This brief looks for the shear strain between [100] and [001] at which SiO2 (I-42d) has a band gap of 5.58 eV, to within 0.01 eV. The calculations use PBEsol and are run with VASP. For reference, the available settings are 0, +2.25, +4.5 and +6.75 %, and no others.

A first run is made at 0 %. The result is 5.78 eV.

A value above the target at the outermost setting leaves settings on one side only. The next, +2.25 %, yields 5.75 eV.

That was a step in the right direction, though too short. At +6.75 %, further along, the result is 5.58 eV.

This falls within the tolerance, so the search is complete.